This search concerns Mg6AsP3 (R-3m): which share of P replaced by Sb brings its lattice parameter c to 11.247 Å, within 0.060 Å? Each run is a calculation with PBEsol in VASP. Calculations are possible at 0, 33.3, 66.7 and 100 % and at no other settings.

The search begins at 33.3 %, with a result of 10.743 Å. As the value is below the target and one run cannot show the direction, the next run is at 100 %. The result is 11.578 Å. From a straight line through the last two points, about 74 % is expected to meet the target. The nearest setting is 66.7 %, and it gives 11.254 Å. This is within the tolerance, and the search ends here.